We want to find the share of Sn replaced by Sb at which SnO (P4/nmm) has a density of states near the Fermi level of 0.08 states/eV per atom, to within 0.01 states/eV per atom, using vdW-DF-cx in SIESTA. Because runs can only be done at 0, 6.25, 12.5 and 25 %, the question has to be settled at one of these settings.

The search begins at 25 %, where the value is 0.23 states/eV per atom. The first run used the setting at the very end of the range, and its result came out too high. That leaves only the settings on one side of it, so the next run used 12.5 %, which gave 0.14 states/eV per atom. The linear estimate from the last two runs is about 4.2 %. The closest setting we can use is 6.25 %, which yields 0.08 states/eV per atom. With that, the result sits within the tolerance of the target, and the search closes after three runs.